The runs below search for the strain along [110] under uniaxial stress that gives PbTe (rock salt) a minimum direct gap of 1.185 eV, allowing 0.002 eV either way. They were done with HSE06 in VASP. Within this data set, results can only be looked up at 0, +1.5, +3 and +4.5 %.

The first setting tried is 0 %, and the result is 1.189 eV.

The search started at one end of the available settings. That first value is too high, so the remaining candidates all lie on one side, and +1.5 % comes next. Its result is 1.184 eV.

This is within the tolerance, and the search ends after two runs.